# Adjustment of the volume per atom of CoNiPdPt (Pm) by variation of the biaxial strain in the (001) plane

It is to be determined at which biaxial strain in the (001) plane a volume per atom of 12.86 Å³ ± 0.01 Å³ is obtained for CoNiPdPt (Pm). PBEsol calculations are run in VASP for this. Only the settings -1, -0.5, 0, +0.5 and +1 % can be used for the runs.

The first run is made at -1 %, and 12.66 Å³ is obtained. Because stretching a crystal usually gives it more volume, a value that is too low indicates on which side the next setting should lie. The setting -0.5 % was taken and yielded 12.71 Å³. A straight line through the last two runs reaches the target at about +1.00 %. The nearest available setting, +1 %, gives 12.86 Å³. Since the tolerance is satisfied, the search stops at this point, after three runs.